**Adjusting the thickness of a film with (10-10) faces to reach a target mean nearest-neighbour distance in AlN (P6_3/mmc)**

Here we search for the thickness of a film with (10-10) faces that gives AlN (P6_3/mmc) a mean nearest-neighbour distance of 1.8912 Å, to within 0.0005 Å. The calculations are done with PBE, using CP2K. Only the following settings are open to us for calculations: 8.6, 11.4, 14.3 and 17.2 Å. Any answer must come from one of these.

To start, we run the calculation at 17.2 Å. It gives 1.9018 Å. With 11.4 Å, the next run gives 1.8968 Å. We chose this setting because the first run, made at one end of the range, gave a value that was too high, which leaves only the settings on one side. We are closer now, though not yet there. Continuing the same way to 8.6 Å gives 1.8910 Å. That result lies within the tolerance, and we can stop here. The search took three runs.